### Selection of crystals that contain cobalt by mean nearest-neighbour distance

Which of 11 crystals that contain cobalt has a mean nearest-neighbour distance of 2.749 Å, within a tolerance of 0.010 Å? To answer this, the mean nearest-neighbour distance is computed for each candidate in turn with r2SCAN in the unnamed plane-wave code.

The candidates and their known values of the mean atomic mass are presented in the following table.

```
candidate           mean atomic mass (u)
CoRuSi4 (P4/mmm)                    45.4
LiAlCo4Se8 (F-43m)                  64.4
Co3Ru2Si10 (R-3m)                   44.0
MgCo6Ge6 (P6/mmm)                   62.6
CoIr2Sn3 (Cmmm)                    133.3
Ta5CoMo4 (P4/mmm)                  134.7
TaCo2N3 (C2/m)                      56.8
FeCoSi4 (Fd-3m)                     37.9
HfCoNiSi2 (I-4m2)                   70.5
TiCo6Mo (P-6m2)                     62.2
Ti2TaCo3 (Cm)                       75.6
```

The choice of candidates rests on earlier findings for crystals that contain cobalt, according to which their mean atomic masses and mean nearest-neighbour distances mostly increase together.

The initial candidate, TiCo6Mo, gives a value of 2.442 Å.

Because this value is below the target, the next calculation concerns CoIr2Sn3, whose mean atomic mass is higher, at 133.3 u. It returns 2.663 Å.

As the result is too low, Ta5CoMo4 is chosen next, its mean atomic mass of 134.7 u being higher. It produces 2.750 Å.

The value lies within the tolerance of the target, and the crystal sought has been identified after three runs.